**Setting the strain normal to the plane of Sc2Nb2CuAu (Cm) through the biaxial strain in the (001) plane**

For Sc2Nb2CuAu (Cm), the aim is to find the biaxial strain in the (001) plane at which the strain normal to the plane becomes -1.4 %, within 0.2 %. This was done with PBEsol, using VASP. Keep in mind that we can run it at -1.5, -0.75, +0.75 and +1.5 %, and at no other setting.

The first setting tried was -0.75 %, and it gave 0.9 %. Up to now the value is too high. It is known that a crystal that is stretched in a plane usually gets thinner across it. Following that, the search moves on to +0.75 %, where the result is -1.0 %. The result moved towards the target but didn't reach it, so I went on to +1.5 %, which gave -2.0 %. The search ends without a setting that meets the tolerance. The target of -1.4 % falls between the results for +0.75 % and +1.5 %, which are neighbours among the available settings, yet neither is close enough. The nearer one is +0.75 %, with -1.0 %, and a straight line between the two results reaches the target at about +1.05 %.